**Screening crystals of space group P2/m by Young's modulus**

We look for a crystal among 10 crystals of space group P2/m with a Young's modulus of 58.97 GPa. A deviation of up to 8.00 GPa is accepted. Each candidate is calculated separately with UPET 0.3.1 at the PET-MAD-S 1.6 level. The mean nearest-neighbour distance of every candidate is already known from earlier calculations. Here they are.

| candidate | mean nearest-neighbour distance (Å) |
|---|---|
| Nb6CN5 | 2.18 |
| Sc3GaIn2N6 | 2.23 |
| Co2PdPbO4 | 1.97 |
| AlAgB4C4 | 1.68 |
| Sn4Te2SeS | 3.03 |
| Cd4Te2SeS | 2.87 |
| BaSrSi4 | 2.68 |
| KSc2AgSe4 | 2.79 |
| TaVRe2 | 2.65 |
| Y2ScInN4 | 2.34 |

Earlier results for crystals of space group P2/m show a trend. Those with a larger mean nearest-neighbour distance mostly have a lower Young's modulus. We use this to guide the choice.

First up is Y2ScInN4, with a Young's modulus of 264.41 GPa. Too high. We move to a larger mean nearest-neighbour distance and try Sn4Te2SeS (3.03 Å). The result is 58.79 GPa. This crystal meets the target of 58.97 GPa within the tolerance. We stop here, after two runs.